# Screening crystals with the Heusler structure for a target maximum instantaneous d-shell moment

Among 11 crystals with the Heusler structure, the search looks for a maximum instantaneous d-shell moment of 1.8 μB, within 0.1 μB. Each candidate is calculated in turn with PBEsol+DMFT in w2dynamics 1.1.5 on the bands of Quantum ESPRESSO 7.5. The geometries come from an earlier relaxation with r2SCAN. DMFT describes the paramagnet at 600 K. The maximum lasting d-shell moment of each candidate, known from earlier calculations:

| candidate | max. lasting moment of a d shell (μB) |
|---|---|
| MnCo2Ge | 3.404 |
| TiTaW2 | 0.141 |
| MnCo2Pb | 3.669 |
| MnCo2Sb | 3.603 |
| MnAlFe2 | 2.798 |
| MnCo2Sn | 3.569 |
| HfAlNi2 | 0.088 |
| AgPd2Sn | 0.015 |
| LiPd2Sn | 0.004 |
| NbCo2Ir | 1.007 |
| NbCo2Ag | 0.217 |

Guide for crystals with the Heusler structure, from earlier results: a larger maximum lasting d-shell moment mostly comes with a larger maximum instantaneous d-shell moment.

1. The search starts with TiTaW2, which gives 1.6 μB.
2. The result falls short, so the search moves to a larger maximum lasting d-shell moment: NbCo2Ag (0.217 μB) yields 1.8 μB.

This crystal is the one looked for, found after two runs.